Which biaxial strain in the (10-10) plane gives InTlN2 (P3m1) a density of 8.829 g/cm³, within 0.020 g/cm³? Runs with PBEsol in VASP settle it. The search is limited to -1, 0, +1 and +2 %, as runs at other settings are not possible.

A run at 0 % yields 8.773 g/cm³. So far the result is too low. Because stretching a crystal usually lowers its density, the search moves to -1 %, which gives 8.864 g/cm³. Between -1 % and 0 % the result crosses 8.829 g/cm³, yet neither setting lands within the tolerance. No setting in between is available. The nearest result is 8.864 g/cm³, from -1 %. Interpolating linearly gives about -0.6 %.